A screen of crystals that contain magnesium by volume per atom

The question here is which of 11 crystals that contain magnesium reaches a volume per atom of 27.4 Å³, give or take 0.8 Å³. We calculated the volume per atom one candidate at a time, using PET-OMat-S in UPET 0.3.1. The table below lists the mean atomic mass of each candidate, which we already know.

```
candidate	structure	mean atomic mass (u)
MgMn3C	Pm-3m	40
MgCdC2O6	R-3	26
Ba2MgS3	P-3m1	66
Sr2MgOsO6	Fm-3m	49
MgZnPbSe3	P3m1	89
MgZn2CdS4	Cm	49
Mg4SiGeO8	F-43m	23
MgZn2O3	P6_3mc	34
MgZn3Te4	P3m1	91
Mg5Hg	P2/m	54
Li3Mg5	P3m1	18
```

To pick candidates, we used a trend from earlier results for crystals that contain magnesium. There, a higher mean atomic mass mostly comes with a larger volume per atom.

The first candidate is MgCdC2O6, and its volume per atom comes out as 10.8 Å³. The result is too low. Ba2MgS3, with a mean atomic mass of 66 u, is a candidate with a higher mean atomic mass, and it gives 27.8 Å³. This matches 27.4 Å³ within the tolerance, so the search is over.